Calculations with PBEsol in GPAW 26.7.0 were performed for one candidate at a time, to identify which of 10 crystals that contain chlorine has a band gap of 0.44 eV within 0.10 eV. The formation energy of each candidate, taken from earlier calculations, is listed below.

```
candidate             formation energy (eV/atom)
K2MgCl2F2 (I4/mmm)                        -2.455
CsAg2Cl3 (Cmcm)                           -0.976
Cu2ICl (P3m1)                             -0.305
TaGeP2Cl (Ima2)                           -0.209
CsPbI2Cl (Pmmm)                           -1.285
Rb2CdI2Cl2 (I4/mmm)                       -1.492
KPbIBrCl (Pmmm)                           -1.259
Cs2Ge2Br3Cl3 (P-4m2)                      -1.340
NaClF2 (R-3m)                             -1.524
LiInCl2 (P4/mmm)                          -1.162
```

Within crystals that contain chlorine, earlier results link a higher formation energy to a smaller band gap in most cases. The candidates were chosen on this basis.

For Rb2CdI2Cl2, the first candidate, the calculated band gap is 2.34 eV. The result is too high. The next candidate, CsAg2Cl3, has a higher formation energy (-0.976 eV/atom) and gives 2.32 eV. The value lies above the target. TaGeP2Cl, whose formation energy is higher at -0.209 eV/atom, was calculated next and gives 0.00 eV. A straight line through the last two points reaches the target at a formation energy of about -0.354 eV/atom. Among the candidates not yet calculated, Cu2ICl (-0.305 eV/atom) is closest and yields 0.43 eV. The result matches the target of 0.44 eV within the tolerance, so this is the crystal sought.